### Screening crystals of four elements for a target band gap

The task is to find, among 11 crystals of four elements, a crystal whose band gap is 3.710 eV, with a tolerance of 0.100 eV. Each candidate is calculated in turn using r2SCAN in VASP. The geometries were not relaxed with the method used here but beforehand with PBE.

For each candidate we already know the mean atomic mass, as listed below.

| candidate | mean atomic mass (u) |
|---|---|
| Mn2Al4NiHg (Pmmm) | 59.6 |
| YSc2InN4 (R3m) | 43.7 |
| K2Sr2Si2O7 (P-3) | 32.4 |
| TiTaAlCo (Pmmm) | 78.7 |
| Pt2Ir2SiGe3 (Pm) | 127.6 |
| BaZrAl2O6 (Imm2) | 37.9 |
| Li2AlGaGe2 (Ima2) | 42.6 |
| AlGa3Sb3As (Amm2) | 84.5 |
| Ga6BiPO14 (R3m) | 40.1 |
| NbVSiC (R3m) | 46.0 |
| SrFe2SnO6 (P4/mmm) | 41.4 |

For crystals of four elements, previous results indicate that the band gap is mostly smaller where the mean atomic mass is higher. The search makes use of this when choosing the next crystal.

For the first candidate, YSc2InN4, the band gap comes out at 1.162 eV. The result is below the target. We therefore move to a lower mean atomic mass and take BaZrAl2O6 (37.9 u), which gives 3.771 eV. That matches the target, 3.710 eV, and the search ends here.